# Adjustment of biaxial strain in its plane to reach a specified mean nearest-neighbour distance for SnS2 (single layer)

The biaxial strain in its plane at which the mean nearest-neighbour distance of SnS2 (single layer) reaches 2.586 Å, within 0.002 Å, is determined from r2SCAN calculations performed with VASP. Only the settings -2.4, -1.2, 0, +1.2 and +2.4 % were accessible to the calculations.

The first run, at 0 %, gives 2.574 Å. The current value was too low. Given that stretching a crystal usually moves its atoms apart, a run at +2.4 % was carried out, and 2.599 Å was found. A linear estimate from the last two runs places the target near +1.2 %, so the closest available setting, +1.2 %, is used next and yields 2.587 Å. The tolerance is therefore satisfied, and the search was completed after three runs.